The question is at which biaxial strain in the (100) plane the mean nearest-neighbour distance of Cu2HgGeS4 (I-42m) reaches 2.3065 Å, within 0.0010 Å. This is answered by calculations with PBEsol in GPAW. The available settings are limited to -2, -1, 0, +1 and +2 %.

At -2 %, a value of 2.2972 Å is obtained. The value so far is too low. Since stretching a crystal usually moves its atoms apart, the next run uses 0 %, which gives 2.3064 Å. This meets the target: at 0 %, 2.3064 Å is obtained, after two runs in total.